Candidates: 12 crystals of four elements. Target minimum direct gap: 1.10 eV, within 0.20 eV. Method: GLLB-SC in GPAW 26.7.0, one candidate at a time. Before these calculations, each structure was relaxed with PBE.

Below, each candidate appears with its known mean atomic mass.

| candidate | mean atomic mass (u) |
|---|---|
| Ge3TeSeS (P3m1) | 76.1 |
| Na3TaNb2O9 (P-3m1) | 38.6 |
| Sr2SiCO6 (R32) | 31.1 |
| GeSnSb4Se8 (P1) | 93.6 |
| Li2TaNbO6 (R-3) | 38.4 |
| SnPbTeSe (R3m) | 133.1 |
| ZrHf2TiO8 (I-42m) | 52.0 |
| Cd8Te3Se4S (P3m1) | 101.9 |
| YScNb2O8 (P1) | 37.3 |
| PbSbAsO6 (P312) | 55.5 |
| Y6ScGaN8 (C2/m) | 47.5 |
| KZr2BiO6 (Pmm2) | 52.7 |

Among crystals of four elements, a higher mean atomic mass mostly goes with a smaller minimum direct gap. Earlier results show this. The choice of candidate follows it.

First up: Cd8Te3Se4S, with a calculated minimum direct gap of 0.49 eV.

This undershoots. The search turns to Ge3TeSeS, whose mean atomic mass is lower at 76.1 u. The result is 0.98 eV.

The result matches 1.10 eV. This crystal is the answer.